Among 13 crystals that contain indium, I wanted to find one with a longitudinal speed of sound of 5.94 km/s, allowing 0.10 km/s. Rather than calculating all of them, I computed the longitudinal speed of sound with MACE-MPA-0 in MACE 0.3.16 for one candidate after another.

The following table summarises the volume per atom of each candidate, taken from calculations carried out earlier.

| candidate | structure | volume per atom (Å³) |
|---|---|---|
| ScZnInO4 | R3m | 13.10 |
| In3SbAs2 | I-4m2 | 31.84 |
| Al2In5Sb7 | R3m | 34.25 |
| ScAlGaIn3N6 | Cm | 14.07 |
| In3AgP2Se2 | P-4m2 | 27.83 |
| GaInAs2 | R3m | 26.83 |
| In2GeSnO7 | Cm | 14.33 |
| AlIn2Fe3Co6 | Immm | 12.78 |
| KSrIn3P4 | P-43m | 31.21 |
| In4CN3 | Pm-3m | 12.98 |
| Al2In2SbAs2P | Pmm2 | 26.89 |
| Al3GaIn2N6 | Cm | 12.40 |
| AlGa2InSb4 | Pmm2 | 31.26 |

My choice is guided by earlier results for crystals that contain indium, in which those with a larger volume per atom mostly show a lower longitudinal speed of sound. I began with In2GeSnO7, for which the longitudinal speed of sound comes out as 5.22 km/s. This is too low, so I turned to a crystal with a smaller volume per atom: Al3GaIn2N6, whose volume per atom is 12.40 Å³. It gives 7.31 km/s. On a linear estimate, the target corresponds to a volume per atom of about 13.67 Å³. Among the candidates not yet tried, ScAlGaIn3N6 is closest with 14.07 Å³. Its result is 5.96 km/s. This crystal is the one sought, and three runs were enough to find it.